# Searching among crystals that contain nitrogen for a target minimum direct gap

Among 15 crystals that contain nitrogen, we search for one with a minimum direct gap of 3.474 eV within 0.100 eV, calculating each candidate separately with r2SCAN in Quantum ESPRESSO. The crystal structures had been relaxed with PBE+D3(BJ) before these calculations. The mean atomic mass is already known for each candidate and is listed in the table below.

```
candidate,structure,mean atomic mass (u)
Ti2BrN2Cl,Pmm2,39.9
Ti2BrN2F,Pmm2,37.1
AlB7N8,Amm2,13.4
Zr2BrN2Cl,Pmm2,54.3
AlB5N6,P-62m,13.8
AlB5P3N3,Cm,18.0
HfTi3N4Cl4,Cmm2,43.3
HfTiN2Cl2,Pmm2,54.2
AlBPN,P-6m2,20.7
Al2PN,P-6m2,24.7
ScB7N8,Amm2,14.5
AlBN2,P3m1,16.5
KH2N,P4_2/ncm,13.8
B2PN,Cmm2,16.7
AlB3N4,C2/m,14.4
```

Among crystals that contain nitrogen, a higher mean atomic mass has mostly come with a smaller minimum direct gap in earlier results. The search used this to decide which candidate to try.

1. For the first candidate, KH2N, the result is 3.030 eV.
2. The value lies below the target. The next candidate, AlB7N8, has a lower mean atomic mass of 13.4 u and gives 3.415 eV.

This crystal meets the target within the tolerance, which ended the search after two runs.